The question is which biaxial strain in the (0001) plane brings the in-plane stress of AlGaIn2P4 (R3m) to 2.29 GPa, within 0.20 GPa. Calculations with PET-OMAD-S in UPET 0.3.1 answer it. Runs are possible only at -1.6, -0.8, +0.8 and +1.6 %.

The first run, at +0.8 %, gives 1.15 GPa.

So far the result is too low. Since more stretching needs more tensile stress, the next setting is +1.6 %. It gave 2.24 GPa.

This is within the tolerance. The search ends.